Problem: find a crystal among 9 gallium-doped crystals that contain sulfur with a maximum gap near the Fermi level of 2.69 eV, within 0.08 eV. Method: calculate the maximum gap near the Fermi level with HSE06 in the unnamed code, candidate by candidate. The distance to the site's neighbours of the candidates, from earlier calculations, is as follows.

\begin{tabular}{lrrr}
\hline
candidate & crystal structure & defect & mean distance to neighbours (Å) \\
\hline
Zn3Cd2Se4S & R3m & Ga-doped, cell of 40 atoms & 2.43 \\
AlAg2BS4 & I-4 & Ga-doped, cell of 40 atoms & 2.26 \\
CdAg2SiS4 & Pmn2\_1 & Ga-doped, cell of 32 atoms & 2.28 \\
ZnAlPS & R3m & Ga-doped, cell of 64 atoms & 2.39 \\
ZnCu2GeS4 & Pmn2\_1 & Ga-doped, cell of 32 atoms & 2.28 \\
SiS2 & I-42d & Ga-doped, cell of 24 atoms & 2.28 \\
Ag2HgSiS4 & I-42m & Ga-doped, cell of 32 atoms & 2.51 \\
In2S3 & R-3c & Ga-doped, cell of 30 atoms & 2.51 \\
CdCu2GeS4 & Pmn2\_1 & Ga-doped, cell of 32 atoms & 2.35 \\
\hline
\end{tabular}

For gallium-doped crystals that contain sulfur, earlier results show that distance to the site's neighbours and maximum gap near the Fermi level mostly move in opposite directions: a larger distance to the site's neighbours usually means a smaller maximum gap near the Fermi level. The choice follows from this. For the first candidate, Ga-doped In2S3, the calculation gives 1.43 eV. The value falls short of the target, which points to a crystal with a smaller distance to the site's neighbours. Ga-doped ZnAlPS has 2.39 Å, and its calculation gives 2.68 eV. This is the crystal we were looking for, so the search ends here.